For TiO2 (I4_1/amd), the goal is an ionisation energy of 5.992 eV within 0.040 eV, and PBE calculations in CP2K are used to find the thickness of a film with (110) faces that achieves it. Because the runs could be performed only at 4, 6.7, 9.3 and 12 Å, the search for the wanted value is restricted to these settings.

We begin at 12 Å, which yields 6.744 eV. With the first run at a limit of the range and its value too high, the search could move in one direction only. It turned next to 9.3 Å, and the result was 6.680 eV. Continuing in the same direction, a run at 6.7 Å gives 6.499 eV, since the last step had not gone far enough. The last step went the right way but not far enough, so the next run is at 4 Å, further on. It gives 5.989 eV. The result falls within the tolerance, which ends the search after four runs.